### Which biaxial strain in its plane gives LuYCl6 (single layer) the wanted electron affinity

Finding the biaxial strain in its plane at which the electron affinity of LuYCl6 (single layer) is 3.009 eV, within 0.004 eV, took several r2SCAN calculations in the unnamed plane-wave code, which I describe below. Runs are possible only at 0, +0.75, +1.5 and +3 %, so that is the set of settings to choose from.

To begin with I tried 0 %, which gave 3.033 eV. Since the starting run sat at the extreme end of the range and its result was already too high, the search could only move the other way. I tried +1.5 % next and got 2.989 eV. A straight line through the last two runs reaches the target at about +0.82 %, and the nearest setting available is +0.75 %, which gave 3.010 eV. Since this lies within the tolerance, the search was complete after three runs.

All of the runs described so far are listed below, from first to last.

```json
[
  {"strain (%)": 0, "electron affinity (eV)": 3.033},
  {"strain (%)": 1.5, "electron affinity (eV)": 2.989},
  {"strain (%)": 0.75, "electron affinity (eV)": 3.010}
]
```